**Which isotropic strain gives ZnAu (CsCl type) the volume per atom we want?**

For ZnAu (CsCl type), the aim is a volume per atom of 15.51 Å³, within 0.09 Å³. The question is what isotropic strain gets there, and PBE calculations in the unnamed code answer it. Not every setting is open to calculation. Runs can be carried out at -3, -2.5, -2, -1.5, -1, 0, +0.5, +1, +1.5, +2.5 and +3 % only.

A first calculation is made at 0 %. It returns 16.18 Å³.

It is well established that a stretched lattice has more volume per atom. Given that the current value is too high, -1 % is the natural next choice, and it yields 15.70 Å³.

A linear estimate puts the target at about -1.40 %. With -1.5 % as the closest available setting, the calculation returns 15.46 Å³.

That meets the target within the tolerance, so no further runs are needed.

All the runs mentioned so far appear in the table below, listed in the order in which they were made.

| strain (%) | volume per atom (Å³) |
|---|---|
| 0 | 16.18 |
| -1 | 15.70 |
| -1.5 | 15.46 |